For Al2O3 (R3m), the biaxial strain in the (0001) plane is sought that gives a maximum zone-centre phonon frequency without LO shift of 866.88 cm⁻¹, with a tolerance of 6.00 cm⁻¹. All runs use PBE in VASP. No setting other than -3, -2, -1 and 0 % can be used in the runs.

Starting at -3 %, the calculation yields 950.74 cm⁻¹. The first run used an end setting of the range and its result was too high, so only settings on one side remain. The next is -1 %, which gives 865.25 cm⁻¹.

With this result inside the tolerance, the search is concluded. Interpolated between neighbouring runs, exactly 866.88 cm⁻¹ falls at about -1.04 %.